## Screening nitrogen-doped crystals for a target substitution energy

Among 12 nitrogen-doped crystals, we want one with a substitution energy of −1.50 eV, accepting a deviation of up to 0.20 eV. The candidates are run one by one with PET-OMat-S+D3(BJ) in UPET.

The table below lists the distance to the site's neighbours of each candidate, taken from earlier calculations.

\begin{tabular}{lrrr}
\hline
candidate & crystal structure & defect & mean distance to neighbours (Å) \\
\hline
PtSnSe2S2 & P3m1 & N-doped, cell of 24 atoms & 2.1892 \\
ZnCdSeS & Pmm2 & N-doped, cell of 32 atoms & 2.0660 \\
W2SeS3 & P3m1 & N-doped, cell of 24 atoms & 2.0319 \\
BiSb3Te5Se & R3m & N-doped, cell of 40 atoms & 2.1678 \\
Ti2CO2 & I-4m2 & N-doped, cell of 25 atoms & 2.0200 \\
WSeS & P-6m2 & N-doped, cell of 24 atoms & 2.0352 \\
SnSeS & P3m1 & N-doped, cell of 24 atoms & 2.1909 \\
GaAs & zinc blende & N-doped, cell of 32 atoms & 2.0490 \\
Al2CS & R3m & N-doped, −3.6\% biaxial strain in the (0001) plane, cell of 28 atoms & 1.9412 \\
InAs & zinc blende & N-doped, cell of 32 atoms & 2.2414 \\
Si4SnC5 & I-4m2 & N-doped, cell of 50 atoms & 1.9262 \\
Zr2TeSO2 & P2\_1 & N-doped, cell of 24 atoms & 1.9990 \\
\hline
\end{tabular}

For nitrogen-doped crystals, previous results suggest that the distance to the site's neighbours and the substitution energy tend to rise together: a larger distance to the site's neighbours mostly means a higher substitution energy. The search makes use of this.

Our first calculation was for N-doped SnSeS. Its substitution energy is 2.73 eV. That is too high, so the next candidate should have a smaller distance to the site's neighbours. We chose N-doped Zr2TeSO2, whose distance to the site's neighbours is 1.9990 Å, and it gives 1.83 eV. Too high. We therefore moved to a smaller distance to the site's neighbours and took N-doped Si4SnC5, with 1.9262 Å. It yields −1.41 eV. This is within the tolerance, so this crystal is the one sought.